Picking out one of the crystals that contain tellurium by its band gap

The task: find, among 14 crystals that contain tellurium, a crystal whose band gap is 2.12 eV, within 0.07 eV. Each candidate gets its own PBE calculation in VASP.

The table lists the formation energy of every candidate, taken from earlier calculations.

| candidate | structure | formation energy (eV/atom) |
|---|---|---|
| CsCaYTe3 | Cmcm | -1.345 |
| WTeO6 | P4mm | -1.421 |
| GaAuTe2 | C2/m | -0.122 |
| Mn2CdTe3 | P-6m2 | -0.173 |
| Sn2TeS3 | Ima2 | -0.257 |
| SrPb2TeO6 | Fm-3m | -1.440 |
| ZnCd4TeSe4 | R3m | -0.573 |
| Mg5TeS4 | I-4m2 | -1.281 |
| Sn6Te3Se2S | C2 | -0.336 |
| Y2MgTe4 | P-6m2 | -1.021 |
| K2Hg3Ge2Te8 | C2 | -0.325 |
| Nb3Te4 | P6_3/m | -0.468 |
| Cs2Y2Cd2Te5Se | Amm2 | -1.149 |
| Ge3Sn2Te5 | C2/m | -0.149 |

Earlier results for crystals that contain tellurium show that those with a higher formation energy mostly have a smaller band gap. We use this to guide the choice.

First we calculate Sn2TeS3, which gives a band gap of 0.00 eV. The result falls short, so we pick WTeO6, whose formation energy is lower at -1.421 eV/atom. We obtain 0.25 eV. That is too low, so we turn to a crystal with a lower formation energy: SrPb2TeO6, with -1.440 eV/atom. It gives 2.12 eV. This is the crystal we are looking for, so the search stops here.